# Screening crystals that contain sulfur for a given mean nearest-neighbour distance

The task is to pick out, from 14 crystals that contain sulfur, a crystal whose mean nearest-neighbour distance is 2.958 Å within 0.020 Å. Candidates are run one after another with PET-OMat-S in UPET. Before starting, the mean atomic mass of each crystal is available, as follows.

| candidate | mean atomic mass (u) |
|---|---|
| Zn4SeS3 (P-43m) | 54.6 |
| ZnS (wurtzite) | 48.7 |
| NaBiS2 (P4/mmm) | 74.0 |
| Sn4Se3S (P4/mmm) | 93.0 |
| La3AgSiS7 (P6_3) | 64.8 |
| Mg8Te3SeS4 (P3m1) | 49.0 |
| Nb6PbS16 (Amm2) | 55.5 |
| Zn3Al3As2PS3 (Cm) | 46.2 |
| FeCu2GeS4 (I-42m) | 48.0 |
| InMo6S8 (R-3) | 63.1 |
| Sr4Te3S (Pm-3m) | 95.7 |
| Zn4Se3S (P-43m) | 66.3 |
| ZnHg2Te2S (P3m1) | 125.6 |
| LaLuS2 (P4/mmm) | 94.5 |

Past results for crystals that contain sulfur: where the mean atomic mass is higher, the mean nearest-neighbour distance is mostly larger too. Choosing candidates on that basis.

First candidate: Sr4Te3S, mean nearest-neighbour distance 3.293 Å. The value is too high, so the next pick has a lower mean atomic mass. La3AgSiS7, with 64.8 u, gives 2.441 Å. A straight line through the last two results puts the target at a mean atomic mass of about 83.6 u. Nearest of those left is Sn4Se3S, at 93.0 u, and it gives 2.971 Å. Match found: this is the crystal that was looked for. Search closed.